**Search among crystals that contain arsenic for a wanted maximum zone-centre phonon frequency without LO shift**

Using the chgnet package with CHGNet 0.3.0, the maximum zone-centre phonon frequency without LO shift was computed candidate by candidate to find which of 11 crystals that contain arsenic comes to 163.09 cm⁻¹ within 30.00 cm⁻¹.

The mean atomic mass is already known for every candidate and is listed below.

| candidate | structure | mean atomic mass (u) |
|---|---|---|
| InAs | Pa-3 | 95 |
| GaInSbAs | P3m1 | 95 |
| Ga2AsP | R3m | 61 |
| AlIn3As3P | P3m1 | 78 |
| Ga2AsP | P-4m2 | 61 |
| LuPb2AsO6 | P4/mmm | 76 |
| AlInAs2 | P-4m2 | 73 |
| BAs | zinc blende | 43 |
| Al3As2P | Imm2 | 44 |
| AlBAsN | R3m | 32 |
| ScAsO4 | I-4 | 31 |

For crystals that contain arsenic, earlier results indicate that the maximum zone-centre phonon frequency without LO shift is mostly lower where the mean atomic mass is higher. This relation was used to choose candidates. First in line is AlBAsN, yielding 649.03 cm⁻¹. As the value is above the target, AlInAs2 is chosen next for its higher mean atomic mass of 73 u, and it gives 263.28 cm⁻¹. From a straight line through the two most recent results, the target corresponds to a mean atomic mass of roughly 84 u. The nearest remaining candidate, AlIn3As3P (78 u), gives 311.62 cm⁻¹. This step, to AlIn3As3P, took the result away from the target despite the rule of thumb, and the mean atomic mass is therefore not all that matters. As the value is above the target, InAs is chosen next for its higher mean atomic mass of 95 u, and it gives 155.51 cm⁻¹. Hence this crystal is the one being looked for, and no further candidates need to be examined.